Search over strain along [001] under uniaxial stress for a chosen minimum direct gap of Al2SiO5 (P-1)

At which strain along [001] under uniaxial stress does the minimum direct gap of Al2SiO5 (P-1) come to 5.75 eV, within 0.02 eV? This was determined from PBEsol calculations in VASP 6.6.1. Only a fixed set of settings can be used for the runs, namely -3, -1.5, 0, +1.5 and +3 %.

At 0 %, a value of 5.65 eV is obtained. Because the value lies below the target and the direction is unknown after one run, a run at +3 % followed. It gives 5.45 eV.

A straight line through the last two runs reaches the target at about −1.5 %. The nearest available setting is −1.5 %, which gives 5.71 eV. The change was in the right direction but too small, so the next run was made further on, at −3 %. This gives 5.76 eV. That lies within the tolerance, and no further runs were needed.